Locating the pressure at which Hf3N2O3 (Cmcm) reaches a set lattice parameter b

At which pressure does the lattice parameter b of Hf3N2O3 (Cmcm) reach 10.422 Å, within 0.008 Å? We answer this with PBE calculations in VASP. The available runs cover 0, 2, 4, 6 and 8 GPa and no other settings.

The search begins at 8 GPa, which gives 10.388 Å. The current result is too low, and pressure usually shortens the lattice parameters. The search accordingly continues with 4 GPa and obtains 10.461 Å. The straight line through the last two results meets the target at roughly 6.1 GPa. Running at the nearest setting, 6 GPa, gives 10.424 Å. That meets the target of 10.422 Å within the tolerance. The search ends after three runs.